We search for the biaxial strain in the (0001) plane at which the in-plane stress of MgZnSiGeO6 (R3) equals -8.084 GPa within 2.000 GPa, using rigid-ion Morse in LAMMPS. Runs can only be done at -3, -1.5, +1.5 and +3 %. Nothing in between is available.

We start at -3 % and obtain -16.928 GPa. So far the result is too low. It is known that more stretching needs more tensile stress. This points to +1.5 % as the next setting, and it gives 7.117 GPa.

From a linear estimate through the last two points, the target lies near -1.3 %. The closest available setting, -1.5 %, yields -8.052 GPa. This lies within the tolerance, and the search ends.